The goal is a volume per atom of 11.68 Å³, within 0.30 Å³, and the candidates are 9 crystals that contain lithium. Calculations with PBE in VASP are done for one candidate at a time. For each candidate, the mean atomic mass is already known and is given in the following table.

\begin{tabular}{lr}
\hline
candidate & mean atomic mass (u) \\
\hline
Li2TiTeO6 (Pmm2) & 28.53 \\
LiMg2Zn (Heusler) & 30.23 \\
Li2SbOF5 (P3\_1) & 27.40 \\
Li2AuBi (F-43m) & 104.96 \\
Ca2LiInO4 (P4/mmm) & 33.24 \\
LiAgSO4 (P6\_3) & 30.12 \\
LiSn2SbO6 (R3) & 46.21 \\
LiHgCl3 (cubic perovskite) & 62.78 \\
LiInO (P4\_222) & 45.92 \\
\hline
\end{tabular}

The selection is guided by a trend seen in earlier results for crystals that contain lithium: a higher mean atomic mass mostly comes with a larger volume per atom.

The first candidate is Ca2LiInO4, and its volume per atom comes out at 13.61 Å³. The result is above the target. We therefore move to a crystal with a lower mean atomic mass, namely Li2SbOF5 (27.40 u), which gives 11.53 Å³. This crystal meets the requirement, and the search ends here.